Using PBEsol in VASP, we searched for the pressure at which Zn (hcp) has a lattice parameter c of 4.814 Å, within 0.040 Å. Only 0, 5, 10 and 15 GPa are available as settings for the runs.

A first calculation at 0 GPa yields 4.973 Å. It is known that pressure usually shortens the lattice parameters. The result so far was too high, so the next setting was 5 GPa. This gave 4.789 Å. This lies within the tolerance, which ends the search after two runs.